The question considered is which of 11 crystals that contain strontium reaches a maximum zone-centre phonon frequency without LO shift of 439.61 cm⁻¹, with a tolerance of 20.00 cm⁻¹. The maximum zone-centre phonon frequency without LO shift is computed candidate by candidate, with r2SCAN in VASP. The candidates and their known mean atomic mass are as follows.

```
candidate	mean atomic mass (u)
SrNi2As2 (I4/mmm)	71.0
SrPd2As2 (I4/mmm)	90.1
BaSr2O3 (P-3m1)	60.1
Sr4Sb2O (I4/mmm)	87.1
SrCaAsCl (Pmmm)	59.5
Sr3SnO (Pm-3m)	79.5
SrRu2O6 (P-31m)	42.9
SrO2 (I4/mmm)	39.9
SrBr2 (rutile)	82.5
SrHfSb2Se2 (P4mm)	111.3
SrCd3O4 (Pm-3m)	61.1
```

In earlier results for crystals that contain strontium, the maximum zone-centre phonon frequency without LO shift was mostly lower when the mean atomic mass was higher. This tendency is used to select among the candidates.

1. For SrRu2O6, the first crystal calculated, the maximum zone-centre phonon frequency without LO shift is 666.01 cm⁻¹.
2. To bring the result down, a crystal with a higher mean atomic mass is chosen, namely SrCd3O4 at 61.1 u, and it yields 449.70 cm⁻¹.

With this result the target of 439.61 cm⁻¹ is met within the tolerance, and this crystal is therefore the answer.